Calculations with PBE+D3(BJ), carried out in SIESTA 5.4.2, are used to find the biaxial strain in the (0001) plane at which BaSb2O6 (P-31m) has a band gap of 2.95 eV, to within 0.03 eV. The crystal structures had previously been relaxed with PBEsol. At settings other than -0.8, 0, +0.8 and +1.6 %, no runs could be done.

At 0 %, the first calculation yields 3.00 eV. This value is too high. Since a single run does not indicate in which direction to proceed, a second run is made at +1.6 %. It gives 2.69 eV. As the target is enclosed by the runs at 0 % and +1.6 %, the next setting is +0.8 %, between them. It gives 2.85 eV. The settings 0 % and +0.8 % are adjacent, and the target of 2.95 eV lies between their results, but neither result falls within the tolerance. The closer of the two is 0 %, with 3.00 eV. Linear interpolation between them reaches the target at about +0.27 %.